At which pressure does the mean nearest-neighbour distance of SrSiO3 (cubic perovskite) reach 1.953 Å, within 0.002 Å? Answered by AFQMC calculations in the unnamed code with VASP 6.6.1. Only 0, 5, 10 and 15 GPa are available as settings.

Run 1, at 0 GPa, gives 1.980 Å. Because pressure usually brings the atoms closer together and the current value is too high, 10 GPa is tried next. It gives 1.953 Å. The target of 1.953 Å is met within tolerance, so the search stops here.